At which strain along [1-100] under uniaxial stress does the volume per atom of Sb (R-3m) come to 31.38 Å³, within 0.01 Å³? This is answered with r2SCAN in VASP. The calculations cover only the settings -2.25, -1.5, -0.75 and 0 %.

Starting at 0 %, the value is 31.48 Å³. The result so far is too high. Since stretching a crystal usually gives it more volume, the next setting is -1.5 %. It gives 31.36 Å³.

Since the target lies between the values at -1.5 % and 0 %, the next run is at -0.75 %. This gives 31.42 Å³. The search ends without a match. -1.5 % and -0.75 % are adjacent settings, and their results bracket 31.38 Å³. Neither is close enough. -1.5 % comes closest, at 31.36 Å³. Between the two, a straight line crosses 31.38 Å³ at about -1.25 %.